Among 10 hafnium-doped crystals that contain oxygen, one with a change in volume per atom of 1.03 % is wanted. Results within 0.20 % count as a match. The change in volume per atom comes from PET-OMAD-S calculations in UPET, done for one candidate after another. Earlier calculations give the distance to the site's neighbours for every candidate. We collect them in the following table.

| candidate | crystal structure | defect | mean distance to neighbours (Å) |
|---|---|---|---|
| MgBi2O6 | P4_2/mnm | Hf-doped, cell of 36 atoms | 2.0790 |
| GeO2 | P4_2/mnm | Hf-doped, cell of 24 atoms | 2.0287 |
| NaPd3O4 | Pm-3n | Hf-doped, cell of 32 atoms | 2.2357 |
| K2NbSbO6 | Fm-3m | Hf-doped, cell of 40 atoms | 2.0495 |
| PbTiO3 | P4mm | Hf-doped, cell of 30 atoms | 2.0336 |
| BiVO4 | I4_1/a | Hf-doped, cell of 24 atoms | 1.9772 |
| Zr5Ga3O | P6_3/mcm | Hf-doped, cell of 36 atoms | 2.2795 |
| SiO2 | P4_2/mnm | Hf-doped, cell of 24 atoms | 1.9965 |
| Si3GeO8 | P2/m | Hf-doped, cell of 48 atoms | 2.0040 |
| KLaO2 | R-3m | Hf-doped, cell of 28 atoms | 2.1135 |

Earlier results for hafnium-doped crystals that contain oxygen show a trend. Those with a larger distance to the site's neighbours mostly have a smaller change in volume per atom. We use this to guide the choice.

The first crystal to be calculated is Hf-doped Si3GeO8. It gives 2.27 %.

This is too high. The next choice is Hf-doped PbTiO3, which has a larger distance to the site's neighbours of 2.0336 Å. Its result is 1.52 %.

I drew a straight line through the last two results. It meets the target at a distance to the site's neighbours of roughly 2.0529 Å. Hf-doped K2NbSbO6 is nearest to this, with 2.0495 Å, and gives 0.92 %.

This crystal meets the target. No further candidates need to be checked.